I sought the biaxial strain in the (0001) plane at which the density of SrCaF4 (R-3m) reaches 3.841 g/cm³ within 0.010 g/cm³, using PET-OMAD-S calculations in UPET 0.3.1. Calculations can be carried out only at the following settings: -1.5, 0, +1.5 and +3 %.

I started the search at 0 %, which gave 3.868 g/cm³.

Given that stretching a crystal usually lowers its density, and that the value so far was too high, the appropriate next setting was +1.5 %. At this setting I found 3.805 g/cm³. For the adjacent settings 0 % and +1.5 %, the results enclose 3.841 g/cm³ but remain outside the tolerance. I found the closest agreement for 0 %, with 3.868 g/cm³. Linear interpolation between 0 % and +1.5 % suggests that the target corresponds to about +0.6 %.